**Which of the point defects in crystals that contain oxygen reaches a target change in volume per atom**

Among 9 point defects in crystals that contain oxygen, we look for one with a change in volume per atom of 1.4 %, within 0.1 %, calculating each candidate separately with PBEsol in the unnamed plane-wave code. Earlier calculations give the distance to the site's neighbours for every candidate, as shown in the table.

```
candidate	crystal structure	defect	mean distance to neighbours (Å)
BaZrO3	I4/mcm	Y-doped, cell of 40 atoms	2.20
Cr2O3	R-3c	P-doped, cell of 40 atoms	2.17
LuAlGa2O6	R3	Mg-doped, cell of 40 atoms	2.06
BaO	NiAs type	P-doped, cell of 48 atoms	2.99
MgPbO3	R3c	Ga-doped, cell of 40 atoms	2.03
Ba3MoO6	C2/m	P-doped, cell of 30 atoms	2.56
CaO	rock salt	12.5% Ge	2.63
Ga2O3	C2/m	P-doped, cell of 40 atoms	2.13
Y2TaNbO8	C2	F-doped, cell of 24 atoms	2.09
```

The choice here is guided by earlier results for point defects in crystals that contain oxygen: a larger distance to the site's neighbours mostly comes with a larger change in volume per atom.

First in line is Ga-doped MgPbO3, with a calculated value of 0.3 %. The value falls short of the target, so the next choice is P-doped Cr2O3, whose distance to the site's neighbours is larger at 2.17 Å. Its result is 2.5 %. A linear estimate from the last two results places the target near a distance to the site's neighbours of 2.10 Å. The closest remaining candidate is F-doped Y2TaNbO8 (2.09 Å), which yields 0.5 %. Next comes P-doped Ga2O3, whose distance to the site's neighbours of 2.13 Å is closest to the linear estimate of 2.13 Å. Its result is 2.0 %. The search ends here without a match. From the results so far and the rule that guided the search, the wanted crystal should have a distance to the site's neighbours between 2.09 Å and 2.13 Å, but none of the untried candidates falls in that range. The closest result came from P-doped Ga2O3, at 2.0 %.